Goal: find, among 12 crystals of space group R3m that contain sulfur, a crystal whose bulk modulus is 73.9 GPa within 2.0 GPa. Calculations use PET-MAD-S 1.6 in UPET, one candidate at a time.

Previous calculations give these volumes per atom for the candidates.

| candidate | volume per atom (Å³) |
|---|---|
| Zn4HgS5 | 20.756 |
| MgZn4SeS4 | 20.810 |
| Cd5Te2SeS2 | 29.779 |
| Mg3Cd5SeS7 | 24.776 |
| ZnAlAsS | 21.359 |
| Zn3BeSeS3 | 19.050 |
| ZrTiCS | 14.141 |
| NaAlSeS | 25.579 |
| Ge4Te3SeS4 | 24.225 |
| Sn4Te3SeS4 | 28.193 |
| Zn3Hg2SeS4 | 22.630 |
| Cd5Te2Se2S | 30.516 |

Previous data on crystals of space group R3m that contain sulfur link a larger volume per atom to a lower bulk modulus in most cases, and that steers which candidate comes next.

Sn4Te3SeS4 is calculated first and gives 37.8 GPa.

Too low. Next is Zn3Hg2SeS4, which has a smaller volume per atom (22.630 Å³), giving 62.7 GPa.

The two most recent results, joined by a straight line, point to a volume per atom of roughly 20.128 Å³. Zn4HgS5, with 20.756 Å³, is the nearest remaining candidate, and its calculation gave 69.8 GPa.

The linear estimate from the last two results is a volume per atom of about 19.674 Å³. Of the crystals left, Zn3BeSeS3, at 19.050 Å³, is nearest, and it gives 74.8 GPa.

Close enough to 73.9 GPa. This crystal is the one, found after four runs.